The task is to find which of 11 crystals that contain aluminium has an effective electron mass of 0.273 mₑ, within 0.010 mₑ. Single-candidate runs with GLLB-SC in GPAW 26.7.0 are used. Structures: relaxed with r2SCAN prior to the calculations reported here.

The minimum direct gap of each candidate, known from earlier calculations, is listed below.

| candidate | structure | minimum direct gap (eV) |
|---|---|---|
| GaAlSb2 | R3m | 0.6 |
| Ga3AlN4 | P3m1 | 3.8 |
| AlAs | zinc blende | 3.3 |
| AlGaS3 | Cc | 4.1 |
| Al2BN3 | P6_3mc | 6.7 |
| AlGa3P4 | P3m1 | 2.5 |
| ScAlGaInAs4 | Pm | 1.2 |
| Al2GaN3 | I4/mmm | 5.0 |
| Al2CdS4 | I-4 | 4.9 |
| AlInHgTe2S2 | C2 | 1.6 |
| Al3B5N8 | Cm | 5.6 |

For crystals that contain aluminium, earlier results indicate that the effective electron mass is mostly larger when the minimum direct gap is larger. This is used to select candidates.

First, AlGaS3 is calculated, giving 0.398 mₑ.

Above target, so the next choice is AlGa3P4, with a smaller minimum direct gap of 2.5 eV. It yields 0.307 mₑ.

The straight line through the two latest results reaches the target near a minimum direct gap of 1.9 eV. The nearest candidate left is AlInHgTe2S2, at 1.6 eV, which gives 0.182 mₑ.

Search ended without a match. From the results obtained and the search rule, the wanted crystal should have a minimum direct gap between 1.6 eV and 2.5 eV. No untried candidate falls in this interval. Closest result: AlGa3P4, with 0.307 mₑ.